### Searching crystals that contain phosphorus for a chosen elastic constant C44

Using PET-OMat-S in UPET, we will calculate the elastic constant C44 of 13 crystals that contain phosphorus one by one until we find one at 102.88 GPa, allowing a deviation of 3.00 GPa.

Here is the volume per atom of every candidate, taken from earlier calculations:

| candidate | volume per atom (Å³) |
|---|---|
| Ti2V2Si4As3P (I4mm) | 14.94 |
| Ga5SbAs2P2 (I-4m2) | 23.73 |
| Ba2Pd4As3P (P4mm) | 22.37 |
| Li2TaPO6 (P4/m) | 9.69 |
| AlIn2P2N (P3m1) | 20.97 |
| Al2SbP (R3m) | 25.27 |
| Ir2P (antifluorite) | 14.56 |
| Al7As5P2 (R3m) | 22.75 |
| Li2TaPO6 (R3) | 9.09 |
| GaIn2Sb2P (P3m1) | 30.94 |
| Ga6Sb3As2P (P3m1) | 26.35 |
| Fe2Cu2AsP (P4mm) | 12.49 |
| MgCuPBr (P4/mmm) | 18.74 |

What do earlier results for crystals that contain phosphorus tell us? Mostly, a larger volume per atom goes together with a lower elastic constant C44, and we will let this guide the choice. Starting with AlIn2P2N, the calculation yields 30.98 GPa. Because the result is too low, we choose Li2TaPO6 (R3), whose volume per atom of 9.09 Å³ is smaller. Its result is 160.12 GPa. Next, we draw a straight line through the last two results. It meets the target near a volume per atom of 14.36 Å³, so we take Ir2P, the closest remaining candidate at 14.56 Å³, and get 34.22 GPa. A straight line through the last two results puts the target at a volume per atom of about 11.58 Å³. Among the crystals left, Fe2Cu2AsP comes nearest (12.49 Å³), and it gives 37.17 GPa. This is too low, so a crystal with a smaller volume per atom is taken next: Li2TaPO6 (P4/m), with 9.69 Å³. It gives 102.78 GPa. This crystal matches the target, which ends the search after five runs.